Looking for the biaxial strain in the (110) plane that gives SnO2 (rutile) a density of 6.84 g/cm³ (within 0.01 g/cm³). Using LDA in SIESTA. We can compute at -0.75, 0, +0.75 and +1.5 % and at no other settings.

First calculation at +0.75 % gives 6.76 g/cm³.

The result is too low. From physics, stretching a crystal usually lowers its density. So the search goes to -0.75 %. It gives 6.92 g/cm³.

A line through the last two points hits the target near 0.00 %. Closest option is 0 %. Got 6.84 g/cm³.

That is within the tolerance. We stop here.

Run list, oldest first:

| strain (%) | density (g/cm³) |
|---|---|
| 0.75 | 6.76 |
| -0.75 | 6.92 |
| 0 | 6.84 |